Calculations with PBE in SIESTA 5.4.2 are used to identify which of 10 films that contain fluorine has an electron affinity of 3.34 eV, within 0.10 eV. The candidates are treated one at a time. The following table lists the band gap of the candidates, taken from earlier calculations.

| candidate | crystal structure | film | band gap (eV) |
|---|---|---|---|
| K2NaF3(110) | – | 11 Å, Na at the surface | 4.66 |
| LiAlF4(110) | – | 9 Å, F at the surface | 6.50 |
| LaTaN2F2(110) | Cmc2_1 | 3.7 Å | 2.65 |
| Cs2TlFeF6(110) | Fm-3m | 9.9 Å | 0.63 |
| YOF(0001) | R-3m | 6.3 Å | 4.96 |
| HfNF(001) | P-1 | 5.3 Å | 2.27 |
| Cs2SiF6(110) | Fm-3m | 6.3 Å | 6.97 |
| K2AgF3(110) | – | 11 Å, Ag at the surface | 2.08 |
| CaF2(111) | fluorite | 12.5 Å | 6.97 |
| YF3(10-10) | P-3m1 | 17.0 Å | 7.15 |

For films that contain fluorine, earlier results indicate that the electron affinity is mostly smaller where the band gap is larger. The choice of the next candidate follows this.

1. For Cs2SiF6(110), the first candidate, the calculated electron affinity is 0.52 eV.
2. With the value too low, HfNF(001) is chosen next for its smaller band gap of 2.27 eV. Its result is 2.55 eV.
3. This is too low, so a crystal with a smaller band gap is taken next: Cs2TlFeF6(110), whose band gap is 0.63 eV. It gives 4.37 eV.
4. A straight line through the last two results puts the target at a band gap of about 1.56 eV. K2AgF3(110) comes nearest among those left, at 2.08 eV. It gives 4.04 eV.

After four runs, no crystal satisfying the criterion has been found. The results obtained and the rule that directed the search indicate a band gap in the range from 2.08 eV to 2.27 eV for the wanted crystal. No candidate that has not yet been tried lies in this range. The nearest value recorded is 4.04 eV, for K2AgF3(110).